Which strain along [010] under uniaxial stress gives Zr2Sn3Se10 (C2/m) a volume per atom of 26.29 Å³, within 0.02 Å³? Runs with r2SCAN+D3(BJ) in VASP 6.6.1 are used to find it. Runs are available only at -1.6, -0.8, 0, +0.8 and +1.6 %.

The first setting is -0.8 %. It gives 26.07 Å³. So far the result is too low. Because stretching a crystal usually gives it more volume, the search moved to 0 %. That run gave 26.18 Å³.

The last two runs, joined by a straight line, point to about +0.80 %. The next run is at +0.8 %, the nearest setting. It gives 26.29 Å³. This is within the tolerance of the target, so the search stops.

All runs are listed below in the order they were made.

```
strain (%)	volume per atom (Å³)
-0.8	26.07
0	26.18
0.8	26.29
```